Tuning the band gap of ZnSiO3 (R3m) by thickness of a film with (11-20) faces

Exercise: at which thickness of a film with (11-20) faces does the band gap of ZnSiO3 (R3m) reach 2.746 eV, within 0.005 eV? We answer this with PBEsol calculations in VASP 6.6.1. Consider only 6.3, 7.8, 9.4 and 11 Å, since runs at any other setting are not possible here.

The run at 11 Å returns 2.571 eV. The first value is too low, and it was obtained at an end of the range. Only one direction is left. Setting 7.8 Å gives 2.730 eV. Right direction, too small a step. At 6.3 Å the calculation gives 2.743 eV. This lies within the tolerance, and the search ends.